Target: an elastic constant C11 of 61 GPa for LiCl (rock salt), within 3 GPa, reached by adjusting the pressure. Each run is a PET-OMAD-S calculation in UPET. Calculations are possible at 0, 2.5, 5 and 7.5 GPa and at no other setting.

The first run is made at 7.5 GPa. Result: 126 GPa. An extreme setting was used first and produced a result above the target. Only one side of the range is left to search. 2.5 GPa gave 81 GPa. The last two runs, joined by a straight line, point to about 0.3 GPa. At 0 GPa, the nearest available, 62 GPa is obtained. With this, the target of 61 GPa is matched within the tolerance. The search ends here.